Task: set the volume per atom so that the band gap of ZnS (zinc blende) is 2.18 eV, within 0.01 eV. Method: PBE+D3(BJ). Program: the unnamed code. Calculations can be done at 19.419, 19.604, 19.727, 19.785 and 19.807 Å³ and at no other setting.

The search starts at 19.807 Å³. The result is 2.09 eV. Run 1 was at an end of the available range. The value was too low. The search continues on the one remaining side. Setting 19.727 Å³ gives 2.11 eV. The last two runs define a straight line. It meets the target near 19.447 Å³. The closest setting is 19.419 Å³, which gives 2.18 eV. The result is close enough to the target. No further run is needed.